The aim is a mean nearest-neighbour distance of 2.279 Å (tolerance 0.001 Å) for ZnBeTeSe (R3m), to be reached by varying the biaxial strain in the (0001) plane. Calculations use LDA in GPAW. Runs can be carried out only at -3, -2, -1 and 0 %, with no intermediate settings.

We start at −1 % and obtain 2.294 Å. The value obtained so far is too high. It is known that stretching a crystal usually moves its atoms apart, so the search moves to −3 % and obtains 2.278 Å. The result is close enough to the target of 2.279 Å, so no further runs are needed. By interpolation, the setting for exactly 2.279 Å is about −2.88 %.